## Finding the biaxial strain in the (001) plane that gives YbSe (rock salt) a target volume per atom

The aim is to find the biaxial strain in the (001) plane that brings the volume per atom of YbSe (rock salt) to 26.0 Å³, with a tolerance of 0.1 Å³. Runs were done with TPSS in VASP 6.6.1. It should be kept in mind that calculations are possible at 0, +1, +2 and +3 % and at no other settings.

At 0 %, a value of 25.5 Å³ is obtained.

The value so far is too low. Since stretching a crystal usually gives it more volume, the next run uses +1 %, which gives 26.0 Å³.

The result is close enough to the target of 26.0 Å³, and two runs were needed in total.